Finding the biaxial strain in the (001) plane that gives WMoN2 (Imm2) the wanted density

Our question is this: which biaxial strain in the (001) plane brings the density of WMoN2 (Imm2) to 12.25 g/cm³, to within 0.03 g/cm³? To find out, we run calculations with PBE in Quantum ESPRESSO 7.5. One practical point before we go on: calculations can be done only at 0, +1.2, +2.4 and +3.6 %.

At 0 %, the first calculation gives 12.46 g/cm³.

The value so far is too high. Since stretching a crystal usually lowers its density, the next run uses +1.2 %, and it gives 12.26 g/cm³. This result is within the tolerance, and we are done after two runs.